This search varies the share of Si replaced by Ge for Si2N2O (Cmc2_1) until its lattice parameter a comes within 0.02 Å of 9.35 Å. Each run uses PBEsol in the unnamed plane-wave code. Runs are possible only at 0, 25, 50, 75 and 100 %.

The first run, at 0 %, gives 8.92 Å. The first run sits at an end of the available range, and its value is too low. This leaves settings on one side only. The next run uses 50 % and gives 9.16 Å. The linear estimate from the last two runs is about 90 %. We run at 100 %, the closest available setting, and get 9.34 Å. With this result inside the tolerance, the search ends. It takes three runs in all.